Question: at which strain along [0001] under uniaxial stress does the band gap of Si6SnC7 (R3m) reach 0.450 eV, within 0.005 eV? Calculations with PBEsol in VASP answer it. The set of possible settings is fixed. It consists of -2.4, -1.2, 0, +1.2 and +2.4 %.

Start at 0 %. Result: 0.414 eV. A second run is needed to find the direction, since the value is too low. At +1.2 % it gives 0.381 eV.

The last two runs define a straight line. It hits the target near -1.3 %. The run at -1.2 %, the nearest setting, gives 0.436 eV. Go further in the same direction. At -2.4 %, the result is 0.450 eV. That meets the tolerance, and the search stops after four runs.